At what pressure does the lattice parameter a of Ba2HfTiO6 (P4mm) reach 5.6443 Å, to within 0.0080 Å? This question is addressed here by calculations with PBEsol in GPAW 26.7.0. The set of settings at which calculations were possible is limited to 0, 5, 10 and 20 GPa.

The first calculation, at 0 GPa, gives 5.7360 Å. Given that the present result is too high, and given that pressure usually shortens the lattice parameters, the appropriate next setting is 5 GPa. It gives 5.6874 Å.

The last two results, joined by a straight line, indicate a setting of about 9.4 GPa. The next run uses the closest available value, 10 GPa, and gives 5.6441 Å. Since this agrees with the target of 5.6443 Å to within the tolerance, the search concludes after three runs.

The runs described above are collected in the following table, in the order in which they were carried out.

| pressure (GPa) | a (Å) |
|---|---|
| 0 | 5.7360 |
| 5 | 5.6874 |
| 10 | 5.6441 |